Target mean nearest-neighbour distance for ZnSe (wurtzite): search over the biaxial strain in the (0001) plane

The aim is to find the biaxial strain in the (0001) plane at which ZnSe (wurtzite) has a mean nearest-neighbour distance of 2.466 Å, to within 0.002 Å. Calculations use PET-MAD-S 1.6 in UPET 0.3.1. The available settings are -3, -1.5, 0, +1.5 and +3 %. No other settings can be run.

First run: 0 %, giving 2.454 Å. So far the value is too low. We know that stretching a crystal usually moves its atoms apart. The search therefore moves to +1.5 % and obtains 2.463 Å. The last step went the right way but not far enough. The next run is at +3 %. It gives 2.467 Å. This value is within the tolerance of the target. The search took three runs in total.

The table below lists all runs in the order they were made.

| strain (%) | mean nearest-neighbour distance (Å) |
|---|---|
| 0 | 2.454 |
| 1.5 | 2.463 |
| 3 | 2.467 |